# Searching crystals of space group P2_1/c for a target band gap

We search 9 crystals of space group P2_1/c for a band gap of 2.22 eV, within 0.10 eV, calculating one candidate at a time with AM05 in SIESTA. The geometry comes from another method: we relax each crystal structure with r2SCAN before computing anything else. The mean atomic mass is known for each crystal, and we list it below:

| candidate | mean atomic mass (u) |
|---|---|
| Y2Si2O7 | 31.45 |
| LuScAl2O6 | 36.99 |
| Al2AuPt | 111.50 |
| TiGeO4 | 30.75 |
| Bi2O3 | 93.19 |
| SiGeO4 | 27.45 |
| LaLuAl2O6 | 46.38 |
| LiBO2 | 12.44 |
| LuYAl2O6 | 41.38 |

Earlier results for crystals of space group P2_1/c show that those with a higher mean atomic mass mostly have a smaller band gap. We use that to pick which candidate to try.

We begin with SiGeO4 and get 2.92 eV. Too high. We move to a higher mean atomic mass and take LuYAl2O6, whose mean atomic mass is 41.38 u. It gives 2.83 eV. That lands too high. We choose LaLuAl2O6, which has a higher mean atomic mass of 46.38 u, and get 3.24 eV. The result for LaLuAl2O6 moves away from the target, against the rule of thumb, so mean atomic mass is not all that matters. We keep searching. Since we're above the target, we try Bi2O3, with its higher mean atomic mass of 93.19 u. It gives 2.24 eV. That matches what we want, so this crystal is our answer.